Which of 14 crystals of space group C2/m that contain platinum has a mean nearest-neighbour distance of 2.595 Å, within 0.010 Å? We calculate the mean nearest-neighbour distance with EAM in LAMMPS 22 Jul 2025, one candidate at a time.

The table lists the mean atomic mass of each candidate, which we already know.

```
candidate,mean atomic mass (u)
Ni7Pt,76
NiCu2Pt,95
Cu5Pt,85
AgPt4,178
Fe3Ni8Pt,69
FePt3,160
FeCo3Ni3Pt,75
CuAu2Pt3,174
Ag2Pt3,160
Au3Pt,196
FePt,125
AuPd2Pt12,183
Co2NiPdPt2,112
Ni5Pt,81
```

Earlier results for crystals of space group C2/m that contain platinum show that those with a higher mean atomic mass mostly have a larger mean nearest-neighbour distance. We use this to guide the choice.

We begin the search with CuAu2Pt3 and obtain 2.699 Å.

Since the value lies above the target, we move to a lower mean atomic mass and take Co2NiPdPt2, at 112 u. It yields 2.598 Å.

That value matches the target, 2.595 Å, and the search ends after two runs.